Sought: which of 8 crystals of four elements has an effective electron mass of 0.33 mₑ, within 0.03 mₑ. The effective electron mass is calculated with MS2 in VASP, one candidate at a time. Prior to these calculations, all structures had been relaxed with r2SCAN+rVV10.

Known minimum direct gap of the candidates, from previous calculations:

| candidate | structure | minimum direct gap (eV) |
|---|---|---|
| Pb4TeSe2S | Pm | 0.434 |
| SiPbTeC | R3m | 0.581 |
| Sr2GeSnF8 | P4mm | 3.771 |
| WMo3Te6S2 | Imm2 | 0.586 |
| Ca2GeSnF8 | P4mm | 3.840 |
| GeBiSbTe4 | R3m | 0.573 |
| NbSn2BiO6 | R3 | 2.342 |
| GeSnPb2F8 | P4mm | 3.514 |

Earlier results for crystals of four elements show that those with a larger minimum direct gap mostly have a larger effective electron mass. This was used to guide the choice.

The search starts with Ca2GeSnF8, for which an effective electron mass of 0.71 mₑ is obtained. To bring the result down, NbSn2BiO6 is calculated next, with a smaller minimum direct gap of 2.342 eV. It gives 1.05 mₑ. The result for NbSn2BiO6 moved away from the target, against the rule of thumb. So the minimum direct gap is not all that counts. The search continues. Since the last value exceeds the target, a candidate with a smaller minimum direct gap is chosen. Pb4TeSe2S (0.434 eV) gives 0.35 mₑ. This crystal meets the target. The search was completed in three runs.